Runs with PET-MAD-S 1.6 in UPET 0.3.1 determine at which biaxial strain in the (100) plane the mean nearest-neighbour distance of Ni2Cu3 (C2/m) comes to 2.470 Å, within 0.001 Å. Calculations are available only at -0.75, 0, +0.75 and +1.5 %.

At 0 %, the first run yields 2.459 Å. Because stretching a crystal usually moves its atoms apart, a value that is too low points to the next setting, +1.5 %. It gives 2.471 Å.

The result is within tolerance, which ends the search after two runs. An interpolation between runs gives about +1.375 % for exactly 2.470 Å.